The question is which of 12 crystals that contain tellurium has a shear modulus of 21.91 GPa, within 0.90 GPa. I answer it by calculating the candidates one after another with MACE-MPA-0+D3(BJ) in MACE 0.3.16. Earlier calculations already provide the volume per atom of each candidate. I list these values here.

| candidate | structure | volume per atom (Å³) |
|---|---|---|
| Bi2Sb2Te5Se | R3m | 31.832 |
| GeBiTe3 | P-31m | 32.368 |
| Sb2Te2Se | R3m | 29.500 |
| WMoTe4 | Cm | 24.883 |
| ZnCd3TeSe2S | Cm | 27.677 |
| InBi2SbTe6 | Pm | 32.397 |
| W3MoTe3SeS4 | Pm | 20.376 |
| In4TeSe2S | Pm | 30.580 |
| Ga4Te2SeS | Pm | 26.134 |
| ZnBe3Te3S | R3m | 21.384 |
| BiSbTe2 | P3m1 | 33.237 |
| ScBiTeO2 | I4mm | 17.924 |

To choose the next candidate, I relied on earlier results for crystals that contain tellurium: in these, a larger volume per atom mostly comes with a lower shear modulus. The first calculation, for In4TeSe2S, gives 13.20 GPa. The value is too low. So the next pick is WMoTe4, whose volume per atom is smaller, at 24.883 Å³. It gives 21.45 GPa. This crystal meets the target of 21.91 GPa, and I stopped the search here.